Here the question is which of 10 crystals that contain silicon gives a band gap of 4.711 eV. A deviation of 0.200 eV is allowed. The band gap is calculated candidate by candidate, using HSEsol in VASP. These calculations used fixed structures. They had been relaxed earlier with PBE.

The table below shows the known mean atomic mass of each candidate.

| candidate | structure | mean atomic mass (u) |
|---|---|---|
| HfSi2PbO8 | Cmm2 | 47.5 |
| In2SiGeO7 | Cm | 40.2 |
| SiGe | P-3m1 | 50.4 |
| ZrSi3O8 | C222 | 25.3 |
| SiGeN2O | Cm | 28.9 |
| SiSnC2 | R3m | 42.7 |
| SiO2 | P3_121 | 20.0 |
| HfSi2Ge2Sn3O16 | Pmm2 | 41.3 |
| K2BaSi4 | Ima2 | 46.8 |
| Si3C5 | P3m1 | 18.0 |

Among crystals that contain silicon, a higher mean atomic mass mostly goes with a smaller band gap. Earlier results show this. We use it to pick the next candidate.

1. The first calculation is for SiSnC2. It gives a band gap of 1.675 eV.
2. The value falls short. So the search moves to a lower mean atomic mass. Next is ZrSi3O8, with 25.3 u. It yields 5.944 eV.
3. The last two results define a straight line. That line meets the target at a mean atomic mass near 30.3 u. So SiGeN2O is next, at 28.9 u. It yields 4.813 eV.

The value lies within the tolerance. The crystal we wanted has been found.